### Crystals of space group Pm: screening by density

Calculations with PBE in CP2K 2026.2 are used to identify, among 12 crystals of space group Pm, a crystal with a density of 7.635 g/cm³, within 0.200 g/cm³. Candidates are taken one at a time.

The mean atomic mass of each candidate is already known and is listed below.

<table>
<tr><th>candidate</th><th>mean atomic mass (u)</th></tr>
<tr><td>In3CuAg2Sn2</td><td>107.65</td></tr>
<tr><td>Si2GeN4</td><td>26.40</td></tr>
<tr><td>ZrTi2MoSi4</td><td>49.41</td></tr>
<tr><td>AlIn3As2P2</td><td>72.90</td></tr>
<tr><td>Sc3BiTe4Se2</td><td>101.22</td></tr>
<tr><td>ScAl3N4</td><td>22.74</td></tr>
<tr><td>TiNiMo2Si4</td><td>51.35</td></tr>
<tr><td>ZrNiPd2Ge4</td><td>81.66</td></tr>
<tr><td>WSi2GeO8</td><td>36.72</td></tr>
<tr><td>FeOsSb3As</td><td>114.38</td></tr>
<tr><td>ZrHf2NiSi4</td><td>77.40</td></tr>
<tr><td>LaYH2O4</td><td>36.73</td></tr>
</table>

In selecting candidates, use was made of the observation that crystals of space group Pm with a higher mean atomic mass mostly have a higher density, according to earlier results.

1. The first candidate is WSi2GeO8, with a calculated density of 6.582 g/cm³.
2. The result lies below the target, so TiNiMo2Si4, whose mean atomic mass is higher at 51.35 u, is calculated next. It yields 6.170 g/cm³.
3. The result for TiNiMo2Si4 moved away from the target, contrary to the rule of thumb, so the mean atomic mass does not alone determine the outcome. The search continues. Since the result is too low, AlIn3As2P2 is chosen next for its higher mean atomic mass of 72.90 u. Its calculated value is 4.552 g/cm³.
4. Contrary to the rule of thumb, AlIn3As2P2 gives a value further from the target. The mean atomic mass is therefore not the sole factor, and the search goes on. To raise the result, a candidate with a higher mean atomic mass is selected: FeOsSb3As (114.38 u), giving 9.338 g/cm³.
5. A linear estimate from the last two results places the target near a mean atomic mass of 99.62 u. The closest remaining candidate is Sc3BiTe4Se2 (101.22 u), which gives 5.336 g/cm³.
6. A linear estimate based on the two most recent results suggests a mean atomic mass near 108.78 u. Calculated next is In3CuAg2Sn2, the nearest remaining at 107.65 u, giving 7.524 g/cm³.

As the result lies within the tolerance, the search ended with this crystal.